The volume per atom of NiAu (R-3m) depends on the biaxial strain in the (0001) plane. Runs with MACE-MPA-0 in MACE are used to find where it comes to 14.273 Å³, within 0.030 Å³. Runs can only be done at -3, -2, -1 and 0 %. Nothing in between is available.

The first run, at 0 %, gives 14.754 Å³. The value so far is too high. Since stretching a crystal usually gives it more volume, the next run moves to −1 %, which gives 14.589 Å³.

Joining the last two results by a straight line gives about −2.9 % for the target. At −3 %, the nearest setting, the result is 14.254 Å³. The target of 14.273 Å³ is met within the tolerance, and the search finishes after three runs.